At which biaxial strain in the (0001) plane does TaNi6W (P-6m2) attain a volume per atom of 11.57 Å³, within a tolerance of 0.02 Å³? Calculations with r2SCAN in VASP are used to answer this. The set of admissible settings is restricted to -2.4, -1.6, -0.8 and 0 %.

A first calculation is carried out at -0.8 %. It gives 11.70 Å³. With the value too high, the relation that stretching a crystal usually gives it more volume determines the side on which to continue. The run at -2.4 % returns 11.45 Å³. On a linear estimate from the last two runs, the target lies near -1.63 %. The closest setting available is -1.6 %, and the result there is 11.57 Å³. This is sufficiently close to 11.57 Å³, and the search concludes at this point.

For reference, all runs described above are summarised below in chronological order.

\begin{tabular}{lr}
\hline
strain (\%) & volume per atom (Å³) \\
\hline
-0.8 & 11.70 \\
-2.4 & 11.45 \\
-1.6 & 11.57 \\
\hline
\end{tabular}